Finding the share of Ge replaced by Si that gives BaGe2 (I4_1/amd) a chosen lattice parameter c

Here the share of Ge replaced by Si serves as the setting to be tuned. The goal is a lattice parameter c of 14.8132 Å for BaGe2 (I4_1/amd), within 0.0400 Å, as calculated with PET-OMat-S in UPET. The calculations are available only at the following settings: 0, 25, 62.5, 87.5 and 100 %.

The first run, at 87.5 %, gives 14.2008 Å. The first value falls below the target. A second run at 25 % is needed to find the direction, and it gives 14.8404 Å. The result meets the target of 14.8132 Å within the tolerance. No further run is needed, and the search ends after two runs. The setting for exactly 14.8132 Å, interpolated between the runs, is about 27.7 %.